# Adjustment of pressure to reach a prescribed density for Ge (P6_3/mmc)

At which pressure does the density of Ge (P6_3/mmc) come to 5.150 g/cm³, within 0.020 g/cm³? This is answered by GFN1-xTB calculations carried out in tblite. Only 0, 1.5, 3 and 6 GPa are supported as settings for new runs.

The calculation at 0 GPa yields 4.947 g/cm³.

It is known that pressure raises the density. With the current value too low, 3 GPa was therefore chosen next, and 5.143 g/cm³ was obtained. With this, 5.150 g/cm³ is matched within the tolerance after two runs, and the search is closed.